# Searching among crystals of space group P-4m2 that contain arsenic for a crystal with a chosen band gap

Among 13 crystals of space group P-4m2 that contain arsenic, one with a band gap of 0.52 eV within 0.04 eV is sought. The calculations use PBE in VASP 6.6.1, one candidate at a time. Each candidate's volume per atom, taken from earlier calculations, appears in the following table.

```
candidate   volume per atom (Å³)
Al5GaAs6                   23.66
GaIn5As6                   28.75
Ga4As3P                    22.99
Ga2AsP                     22.26
Ga3AsP2                    21.77
AlInAs2                    26.36
Ga5InAs6                   24.87
AsP2                       25.43
In4SbAs3                   31.27
Sc2GaSbAs2                 25.24
Ga3AlAs4                   23.67
AlGa5As6                   23.68
AlIn3As4                   28.00
```

Guiding the choice is a rule from earlier results for crystals of space group P-4m2 that contain arsenic: as volume per atom rises, band gap mostly falls. A first calculation on AsP2 yields 0.00 eV. Since the result is too low, Ga2AsP is chosen next for its smaller volume per atom of 22.26 Å³, and it gives 0.81 eV. Joining the last two results by a straight line gives a volume per atom of about 23.39 Å³. Al5GaAs6, with 23.66 Å³, is nearest among those left and yields 1.40 eV. Against the rule of thumb, Al5GaAs6 lands further from the target, which shows that volume per atom alone does not decide. The search continues. Since the result is too high, Sc2GaSbAs2 is chosen next for its larger volume per atom of 25.24 Å³, and it gives 0.00 eV. From the last two results, a straight line points to a volume per atom of about 24.65 Å³. Closest to that is Ga5InAs6, with 24.87 Å³, which gives 0.00 eV. The value lies below the target. A candidate with a smaller volume per atom is needed. Ga3AlAs4, at 23.67 Å³, gives 0.52 eV. Being within the tolerance, this crystal concludes the search.